Finding the share of Bi replaced by Sb that gives Bi2Se3 (single layer) the wanted electron affinity

For Bi2Se3 (single layer), the electron affinity is to be brought to 5.087 eV, within 0.004 eV, by varying the share of Bi replaced by Sb. Calculations with optB88-vdW in CP2K supply the values. Results can be obtained at 0, 16.7, 66.7, 83.3 and 100 %, but not at intermediate settings.

At 100 %, the starting point, the result is 5.065 eV. A value too low at the extreme setting leaves settings on one side only. Of these, 66.7 % comes next. Its result is 5.089 eV. With the target at 5.087 eV, the result falls within the tolerance. The search therefore stops. Interpolation between the runs gives about 69.5 % for a value of exactly 5.087 eV.